The question is which of 8 crystals of space group P2_1 has a Young's modulus of 79.05 GPa, within 5.00 GPa. The Young's modulus is calculated for one candidate at a time with MACE-MPA-0 in MACE.

Values of volume per atom, known for each candidate from previous calculations, are summarised in the following table.

```json
[
  {"candidate": "Zn3WN4", "volume per atom (Å³)": 12.947},
  {"candidate": "FePdSi2", "volume per atom (Å³)": 12.212},
  {"candidate": "Ru2SiC", "volume per atom (Å³)": 12.340},
  {"candidate": "MnMoSi2", "volume per atom (Å³)": 13.561},
  {"candidate": "SiGeS4", "volume per atom (Å³)": 25.069},
  {"candidate": "Mn2AlSb", "volume per atom (Å³)": 15.185},
  {"candidate": "NiPdSi2", "volume per atom (Å³)": 12.684},
  {"candidate": "SiGeN2O", "volume per atom (Å³)": 13.230}
]
```

Previous calculations on crystals of space group P2_1 mostly show a lower Young's modulus for those with a larger volume per atom. The search was guided accordingly.

For MnMoSi2, the first candidate, a Young's modulus of 239.24 GPa is calculated. Too high a value is found, so the search moves to a larger volume per atom. For SiGeS4, with 25.069 Å³, 35.64 GPa is obtained. With the result below the target, Mn2AlSb is calculated next, as its volume per atom of 15.185 Å³ is smaller. This yields 125.50 GPa. Search outcome: no match. According to the guiding rule and the values computed so far, the wanted crystal should have a volume per atom in the range 15.185 Å³ to 25.069 Å³. No candidate left untested falls within this range. The closest value, 35.64 GPa, was given by SiGeS4.